# Searching among crystals that contain barium for a given volume per atom

The task is to find which of 11 crystals that contain barium has a volume per atom of 65.65 Å³, within 0.30 Å³. The volume per atom is calculated with r2SCAN in GPAW 26.7.0, one candidate at a time.

The mean atomic mass is already known for all candidates. It is listed in the following table.

\begin{tabular}{lr}
\hline
candidate & mean atomic mass (u) \\
\hline
BaPbO3 (I4/mcm) & 78.5 \\
BaZrAl8 (C2/m) & 44.4 \\
BaAl2SnO6 (P4/mmm) & 40.6 \\
Ba3ZrTi2O9 (P4mm) & 49.5 \\
Ba2VInO6 (Fm-3m) & 53.6 \\
Ba2VAsN4 (P4mm) & 57.1 \\
Ba2LaAu3O7 (Pmmm) & 85.9 \\
BaSnF6 (R-3) & 46.3 \\
BaSrCaWO6 (I-4) & 54.5 \\
Ba7Sr (Fm-3m) & 131.1 \\
BaNaTiNbO6 (F-43m) & 39.7 \\
\hline
\end{tabular}

Within crystals that contain barium, earlier results show a higher mean atomic mass mostly paired with a larger volume per atom, and this is what guides the choice here.

For Ba2LaAu3O7, the first candidate, the calculation gives a volume per atom of 16.62 Å³. Too low. Following the rule of thumb, we choose Ba7Sr, whose mean atomic mass of 131.1 u is higher, and find 65.78 Å³. With this, the crystal that matches the target of 65.65 Å³ has been found.